## MgZnO2 (P-4m2): finding the biaxial strain in the (001) plane for a given in-plane stress

Problem: at which biaxial strain in the (001) plane does the in-plane stress of MgZnO2 (P-4m2) reach 0.668 GPa, to within 0.200 GPa? This is answered by calculations with PBE+D4 in CP2K 2026.2. The runs are restricted to -2, -1, +1 and +2 %, and no other settings are available.

Run 1 at -2 %: -1.958 GPa. The current result is too low. Given that more stretching needs more tensile stress, -1 % is the sensible next choice, and it yields -0.921 GPa. A linear estimate from the last two runs puts the target near +0.5 %. We take the closest setting, +1 %, and obtain 0.805 GPa. That is close enough to the target, so we stop here.